Calculations with PBE (unnamed code) are used to find the biaxial strain in its plane that brings the ionisation energy of SnSb2Te4 (single layer) to 5.073 eV, within 0.020 eV. Calculations are available only at the following settings: -1.5, 0, +1.5 and +3 %.

The first run, at -1.5 %, gives 4.754 eV.

An extreme setting was tried first. Its result was too low, which leaves only the settings on one side of it. Of these, +1.5 % is run next and gives 5.066 eV.

With this result inside the tolerance, the search concludes after two runs.